Our aim is a lattice parameter c of 5.1225 Å for GaN (wurtzite), within 0.0100 Å. The setting to vary is the share of Ga replaced by Al, and each run is a PBEsol calculation in VASP 6.6.1. Runs can be done at 0, 33.3, 66.7, 83.3 and 100 %, but not at any setting in between or beyond.

Our starting point is 100 %, which gives 4.9836 Å.

The first run used the setting at one end of the range, and its value came out too low. That leaves only settings on one side, so the next run uses 83.3 %. It gives 5.0250 Å.

Drawing a straight line through the last two points puts the target near 44 %, so we run at 33.3 %, the closest setting available, and get 5.1266 Å.

That is close enough to the target of 5.1225 Å, so the search ends after three runs.